At what biaxial strain in the (010) plane does the in-plane stress of CoMoB (Pnma) reach -2.3 GPa, within 0.5 GPa? Calculations with PBE in VASP 6.6.1 were used to find out. Bear in mind that we can only look at -1, -0.5, +0.5 and +1 %, since those are the settings for which runs can be done here.

The first run, at +0.5 %, gives 2.4 GPa. The value so far is too high. Since more stretching needs more tensile stress, the next setting to try is -0.5 %, which gives -2.5 GPa.

The run at -0.5 % gives -2.5 GPa, which lies within tolerance of the target, so the search stops after two runs. By interpolation between the runs, the value would equal -2.3 GPa at roughly -0.459 %.